**Density among crystals of space group Cmme**

Which of 12 crystals of space group Cmme has a density of 5.6 g/cm³, within a tolerance of 0.2 g/cm³? To answer this, the density is computed for each candidate in turn with PBE in GPAW.

The candidates and their known values of the mean atomic mass are presented in the following table.

| candidate | mean atomic mass (u) |
|---|---|
| HfMoSi4 | 64.46 |
| CoMoSi4 | 44.54 |
| TiMoSi4 | 42.69 |
| InAuO | 109.26 |
| Fe2Co | 56.87 |
| TaW | 182.39 |
| Pb2ClOF | 96.97 |
| ZrHfTi2N4 | 52.68 |
| InCuO | 64.79 |
| TiW | 115.85 |
| InAuSe | 130.25 |
| InAgO | 79.56 |

In crystals of space group Cmme, a higher mean atomic mass has usually been associated with a higher density. This observation, limited to crystals of space group Cmme, guides the order in which candidates are examined.

The first calculation concerns HfMoSi4 and yields a density of 7.1 g/cm³. Since the value exceeds the target, the search turns to a crystal with a lower mean atomic mass, namely CoMoSi4 (44.54 u). The result is 5.7 g/cm³. With this value the search is complete, as this crystal meets the requirement.